### Finding the biaxial strain in the (11-20) plane that gives KNbO3 (R3m) a wanted mean nearest-neighbour distance

Question: at what biaxial strain in the (11-20) plane is the mean nearest-neighbour distance of KNbO3 (R3m) equal to 2.0254 Å, within 0.0020 Å? Method: SCAN+rVV10 calculations with VASP. Keep in mind that runs can be done at -4.5, -3, -1.5 and 0 % and nowhere in between.

The first run, at -3 %, gives 2.0460 Å. The value is too high. Since stretching a crystal usually moves its atoms apart, the next setting to try is -4.5 %, which gives 2.0250 Å. That is close enough to 2.0254 Å, so we stop. For exactly 2.0254 Å, interpolation between the runs gives about -4.47 %.